The task is to find the strain along [1-100] under uniaxial stress at which MoSe2 (R3m) has a minimum direct gap of 2.02 eV, within 0.01 eV, using HSE06+D3 in VASP. The choice is limited to 0, +0.5, +1 and +1.5 %, since runs are possible only there.

The search starts at +1 %, which gives 1.96 eV.

A second run is needed to find the direction, as the value is too low. At +0.5 % it gives 1.99 eV.

The last two runs, joined by a straight line, point to about 0.00 %. At 0 %, the nearest available setting, the value is 2.02 eV.

The search therefore ends, since the result is within the tolerance.

All runs described above are collected here in order.

| strain (%) | minimum direct gap (eV) |
|---|---|
| 1 | 1.96 |
| 0.5 | 1.99 |
| 0 | 2.02 |